Target: a volume per atom of 9.922 Å³ for FeNi (P4/mmm), with a tolerance of 0.020 Å³. We vary the pressure and calculate each case with EAM in LAMMPS 22 Jul 2025. Any run has to use one of 0, 5, 10 and 15 GPa. Settings in between are not available.

Run one, at 0 GPa: 10.319 Å³. The current value is too high, and pressure lowers the volume per atom. So the next run uses 10 GPa. The result is 10.047 Å³. From the last two runs, a straight line gives about 14.6 GPa. Closest available is 15 GPa, which gives 9.931 Å³. That lands within the tolerance around the target 9.922 Å³, and we stop.